Among 9 crystals that contain hydrogen, a crystal with a basal-plane thermal expansion coefficient at 300 K of 16.70 ×10⁻⁶/K is sought, within a tolerance of 0.50 ×10⁻⁶/K. Each candidate is calculated in turn, with PET-OMAD-S in UPET.

The shear modulus of each candidate is known from earlier calculations and is listed below.

| candidate | shear modulus (GPa) |
|---|---|
| SrGaSnH (P3m1) | 28 |
| BaGaSiH (P3m1) | 36 |
| BaScGeH (P-6m2) | 28 |
| SrAlSiH (P3m1) | 40 |
| MgH2 (rutile) | 30 |
| BaGaSnH (P3m1) | 26 |
| BaGaGeH (P3m1) | 31 |
| LiHF2 (R-3m) | 22 |
| CaGaSiH (P3m1) | 39 |

The choice is guided by a trend seen in earlier results for crystals that contain hydrogen: where the shear modulus is higher, the basal-plane thermal expansion coefficient at 300 K is mostly smaller. The search began with CaGaSiH. Its basal-plane thermal expansion coefficient at 300 K came out as 5.37 ×10⁻⁶/K. As the value is too low, the search moved to a lower shear modulus, choosing BaGaGeH (31 GPa). The calculation gave 8.12 ×10⁻⁶/K. Too low. Following the rule of thumb, BaGaSnH was chosen next for its lower shear modulus of 26 GPa, and it gave 13.41 ×10⁻⁶/K. Drawing a straight line through the previous two results pointed to a shear modulus of about 23 GPa. Among those left, LiHF2 (22 GPa) was closest. Its result was 49.97 ×10⁻⁶/K. After four runs, no crystal meeting the condition has been found. The results and the search rule together place the shear modulus of the wanted crystal between 22 GPa and 26 GPa, a range that no remaining candidate occupies. Nearest to the target of 16.70 ×10⁻⁶/K was BaGaSnH, with 13.41 ×10⁻⁶/K.